A crystal with the wanted ionisation energy among films with (100) faces that contain nitrogen

Using VASP with PBEsol, candidates among 12 films with (100) faces that contain nitrogen are calculated one by one until one has an ionisation energy of 4.37 eV, within 0.06 eV. Listed here: band gap for every candidate, taken from earlier calculations.

| candidate | crystal structure | film | band gap (eV) |
|---|---|---|---|
| Sr2CN2Cl2(100) | C2/m | 9.5 Å | 3.5 |
| Mg2SiSnN4(100) | I-4 | 4.7 Å | 0.9 |
| Hf2N2O(100) | C2/m | 17.7 Å | 1.9 |
| Ga2AsN(100) | Pmn2_1 | 7.1 Å | 1.3 |
| Sc3In2N5(100) | C2/m | 9.3 Å | 0.2 |
| Sc2InN3(100) | C2/m | 20.4 Å | 0.7 |
| La4H3N3(100) | P2/m | 6.0 Å | 1.5 |
| Si2CN4(100) | Aea2 | 8.3 Å | 3.6 |
| NaN3(100) | C2/m | 8.9 Å | 4.1 |
| Sc3Ga2N5(100) | C2/m | 13.5 Å | 0.8 |
| Cu2IN(100) | C2 | 4.7 Å | 0.4 |
| In3As2N(100) | I-4m2 | 4.1 Å | 0.2 |

Choice of candidate uses a trend from earlier results: among films with (100) faces that contain nitrogen, those with a larger band gap mostly have a higher ionisation energy. Starting with Si2CN4(100), the ionisation energy comes out at 6.55 eV. To bring the value down, Sc3In2N5(100) is chosen (band gap 0.2 eV, smaller). Result: 3.72 eV. The last two results, joined by a straight line, point to a band gap of about 1.0 eV. Taking Mg2SiSnN4(100), at 0.9 eV, gives 4.44 eV. Linear estimate: target at a band gap near 0.8 eV. Of the remaining candidates, Sc3Ga2N5(100) at 0.8 eV comes closest. Result: 4.35 eV. The value for Sc3Ga2N5(100), 4.35 eV, meets the target.